The goal is a volume per atom of 16.390 Å³ for SiGe5C2 (R3m), within 0.050 Å³. We vary the biaxial strain in the (0001) plane and calculate each setting with PET-MAD-S 1.6 in UPET. We pick the answer from -2, -1, 0, +1 and +2 %, because those are the only settings we can run.

We begin with +1 %, which gives 16.916 Å³. With the value too high, we turn to 0 %, because stretching a crystal usually gives it more volume. This run gives 16.666 Å³. A straight line through the last two points meets the target at roughly −1.1 %. At −1 %, the nearest setting, we get 16.422 Å³. That is close enough to the target of 16.390 Å³, and the search ends.